A series of PBE calculations with VASP 6.6.1 was used to identify the biaxial strain in the (110) plane at which the density of La3Si2 (P4/mbm) comes to 5.693 g/cm³, within 0.006 g/cm³. Calculations are available only at the following settings: -1.5, -1, -0.5 and 0 %.

The first run, at -1 %, gives 5.678 g/cm³. Because stretching a crystal usually lowers its density, a value that is too low indicates on which side the target lies. The next run was therefore made at -1.5 % and yielded 5.706 g/cm³. Although the target of 5.693 g/cm³ is bracketed by the results at the adjacent settings -1.5 % and -1 %, neither result lies within the tolerance. Of the two, -1.5 % comes closest, giving 5.706 g/cm³. Interpolating linearly between them places the target near -1.27 %.